### Adjustment of biaxial strain in the (010) plane to obtain a given density in AuSn4 (Ccce)

Calculations with SCAN in VASP 6.6.1 are used to identify the biaxial strain in the (010) plane that brings the density of AuSn4 (Ccce) to 8.783 g/cm³, within 0.009 g/cm³. For this purpose, computations are limited to the values -0.75, 0, +0.75 and +1.5 %.

The starting point is 0 %, which gives 8.848 g/cm³. The result so far is too high. The relation that stretching a crystal usually lowers its density determines the side on which the search continues, and the calculation at +1.5 % yields 8.721 g/cm³. Drawing a straight line through the two most recent runs gives an estimate of about +0.77 %. Of the available settings, +0.75 % lies nearest, and the run there gives 8.783 g/cm³. This agrees with the target within the tolerance, so no further calculation is required.